The aim of this search is to find the pressure at which the density of Li2TaNbO6 (Amm2) reaches 5.178 g/cm³, within 0.050 g/cm³. Each setting is checked by a calculation with PBEsol in Quantum ESPRESSO 7.5. Runs are possible only at the following settings: 0, 5, 10 and 20 GPa.

The first run, at 0 GPa, gives 4.587 g/cm³.
The latest result is too low. The next setting is taken from the side indicated by the fact that pressure raises the density, so the search proceeds to 10 GPa, where the value is 5.150 g/cm³.
Since the result falls inside the tolerance, the search is complete after two runs.